Looking through crystals that contain indium for a given band gap

Which of 11 crystals that contain indium has a band gap of 2.58 eV, within 0.05 eV? We calculate the band gap for one candidate at a time with PBE0@PBE in GPAW. The geometries were not relaxed in this step, but earlier with PBEsol.

The table below lists the known mean atomic mass of each candidate.

| candidate | structure | mean atomic mass (u) |
|---|---|---|
| AlGa4InAs6 | Cm | 73 |
| GaInAsP | P3m1 | 73 |
| GaIn2BAs4 | I-4 | 76 |
| Al2In2As3P | Cm | 67 |
| AlInGeSnO6 | R3 | 43 |
| AlGaIn6N8 | Pm | 56 |
| Ca3In2P4 | Pnnm | 53 |
| NaInSe2 | R-3m | 74 |
| AlIn2AsP2 | Imm2 | 66 |
| Ga5InAs3P3 | Pm | 65 |
| YAl4Ga4InN10 | Pm | 37 |

Previous results for crystals that contain indium point to a simple trend, in which those with a higher mean atomic mass mostly have a smaller band gap. The choice of candidates follows this trend. Our first choice is AlInGeSnO6. Its band gap is 3.12 eV. The value is too high. AlGaIn6N8 has a higher mean atomic mass, namely 56 u, so it comes next, giving 1.68 eV. The result is below the target, so we pick a crystal with a lower mean atomic mass. Ca3In2P4, at 53 u, gives 2.14 eV. After three runs, the search stops without finding the crystal. The rule behind the search places its mean atomic mass between 43 u and 53 u, and no candidate left untried has a value there. The nearest we came was Ca3In2P4, with 2.14 eV.